Which of 12 crystals of two elements has a basal-plane phonon-limited resistivity at 300 K of 5 μΩ cm, within 1 μΩ cm? To answer this, candidates are calculated one after another using PBEsol in ABINIT.

Earlier calculations give the following values of Fermi velocity for the candidates.

| candidate | structure | mean Fermi velocity (×10⁵ m/s) |
|---|---|---|
| LuB2 | P6/mmm | 6.93 |
| HfH2 | I4/mmm | 5.00 |
| BaAu2 | P6/mmm | 6.67 |
| CaSi2 | CdI2 type | 6.50 |
| Hf2N | CdI2 type | 3.01 |
| YB2 | P6/mmm | 6.12 |
| NbN | NiAs type | 4.71 |
| ScB2 | P6/mmm | 6.07 |
| SnSb | I4mm | 12.43 |
| SrSi2 | CdI2 type | 6.21 |
| VP | NiAs type | 2.43 |
| SnP | I4mm | 13.60 |

Earlier results for crystals of two elements show that those with a higher Fermi velocity mostly have a lower basal-plane phonon-limited resistivity at 300 K, and this guides the choice of candidates.

First to be calculated is ScB2, with a basal-plane phonon-limited resistivity at 300 K of 8 μΩ cm. The result lies above the target. The next choice, LuB2, has a higher Fermi velocity of 6.93 ×10⁵ m/s and gives 9 μΩ cm. The rule of thumb fails for LuB2, whose result lies further from the target, so the Fermi velocity cannot be all that matters. The search continues from here. Since the result is above the target, SnSb is chosen next for its higher Fermi velocity of 12.43 ×10⁵ m/s. Its result is 9 μΩ cm. This is too high, so a crystal with a higher Fermi velocity comes next: SnP, whose Fermi velocity is 13.60 ×10⁵ m/s. It gives 6 μΩ cm. With this the search is complete after four runs: this is the crystal required.